Target: a mean nearest-neighbour distance of 2.042 Å for LaAl2BiO6 (R32), within 0.002 Å. The setting to vary is the biaxial strain in the (0001) plane. All runs use PBEsol in VASP. Only 0, +1, +2 and +3 % can be used. Other settings are not available for runs.

The opening run uses 0 %. It yields 2.007 Å. The value so far is too low. It is known that stretching a crystal usually moves its atoms apart. The next setting is therefore +2 %. It gives 2.030 Å. A straight line through the last two runs reaches the target at about +3.0 %. The nearest available setting is +3 %. It gives 2.042 Å. This is within the tolerance. The search ends.